We want to find the biaxial strain in the (001) plane at which CuBr (P4/nmm) has a density of 5.56 g/cm³, give or take 0.01 g/cm³. To find it, we run r2SCAN+D3(BJ) calculations in VASP 6.6.1. The available settings are limited to 0, +0.75, +1.5 and +2.25 %.

Our first try is at 0 %, which gives 5.63 g/cm³.

Our current value is too high, and stretching a crystal usually lowers its density. The search therefore moves to +1.5 %, which gives 5.56 g/cm³. The result falls within the tolerance, so the search is finished after two runs.